## Searching crystals that contain strontium for a wanted formation energy

Goal: a formation energy of −2.4480 eV/atom, within 0.0900 eV/atom. Candidates: 12 crystals that contain strontium. Method: PBE in Quantum ESPRESSO 7.5, one candidate per run. We already know the mean nearest-neighbour distance of every candidate from earlier calculations. Here they are.

| candidate | mean nearest-neighbour distance (Å) |
|---|---|
| SrSc2ZrO6 (R32) | 2.055 |
| BaSrNb2O6 (Fm-3m) | 2.217 |
| Sr2VO4 (I4/mmm) | 2.110 |
| Sr2Ag2BiAs (P-6m2) | 2.981 |
| Sr3HfSn2O9 (P4/mmm) | 2.225 |
| SrCaZrTiO6 (F-43m) | 2.145 |
| SrCaFe2O4 (I4/mmm) | 2.104 |
| Sr3SbN (Pm-3m) | 2.818 |
| Sr2SnPbO6 (Fm-3m) | 2.241 |
| SrLaZnSbO6 (F-43m) | 2.164 |
| SrCaFe2O6 (P4/mmm) | 2.061 |
| SrSn2PbO6 (Pmm2) | 2.174 |

In crystals that contain strontium, mean nearest-neighbour distance and formation energy mostly rise together: a larger mean nearest-neighbour distance goes with a higher formation energy. Earlier results show this, and we use it here. The search begins with SrLaZnSbO6, which gives −2.1800 eV/atom. Since the result is too high, we choose a crystal with a smaller mean nearest-neighbour distance. This is SrSc2ZrO6, at 2.055 Å. Its result is −3.2277 eV/atom. From a straight line through the two most recent points, a mean nearest-neighbour distance of about 2.136 Å is expected to meet the target. Among those left, SrCaZrTiO6 (2.145 Å) is nearest, and its result is −3.1353 eV/atom. Result: no match. By the search rule and the data so far, the mean nearest-neighbour distance should lie between 2.145 Å and 2.164 Å. The remaining candidates all fall outside this range. Closest result: SrLaZnSbO6, with −2.1800 eV/atom.